I want to find which of the 9 crystals of space group P-6m2 that contain chlorine reaches a band gap of 3.9 eV, within 0.2 eV. To answer this I calculate one candidate at a time with PBE in VASP 6.6.1. The candidates and their formation energies, taken from earlier calculations, are listed below.

<table>
<tr><th>candidate</th><th>formation energy (eV/atom)</th></tr>
<tr><td>K3BrCl2</td><td>-1.892</td></tr>
<tr><td>Rb3BrCl2</td><td>-1.892</td></tr>
<tr><td>In3ICl2</td><td>-0.720</td></tr>
<tr><td>Be2GaN2Cl</td><td>-0.417</td></tr>
<tr><td>K2NCl</td><td>-0.881</td></tr>
<tr><td>Na3BrCl2</td><td>-1.725</td></tr>
<tr><td>Li3BrCl2</td><td>-1.712</td></tr>
<tr><td>ScV2N2Cl</td><td>-1.056</td></tr>
<tr><td>Cs3BrCl2</td><td>-1.925</td></tr>
</table>

Earlier results for crystals of space group P-6m2 that contain chlorine show that those with a higher formation energy mostly have a smaller band gap. This relation guides the choice among the candidates.

1. The first calculation, for Cs3BrCl2, gives a band gap of 4.4 eV.
2. The value lies above the target, which points to a higher formation energy. The next candidate is Na3BrCl2, with -1.725 eV/atom, and it yields 3.9 eV.

That matches the target of 3.9 eV, and the search ends after two runs.